At which pressure does the lattice parameter b of Pd4SiGe (Pmmn) reach 5.638 Å, within 0.006 Å? Calculations with PBE in CP2K 2026.2 should answer this. The available settings are 0, 2, 4 and 6 GPa, and no others.

At 0 GPa, the result is 5.679 Å. The value so far is too high. Since pressure usually shortens the lattice parameters, the next setting to try is 4 GPa. It gives 5.597 Å.

The last two runs, joined by a straight line, point to about 2.0 GPa. So the next run is at 2 GPa, the nearest setting available, and it gives 5.634 Å. That matches 5.638 Å within the tolerance, so no more runs are needed.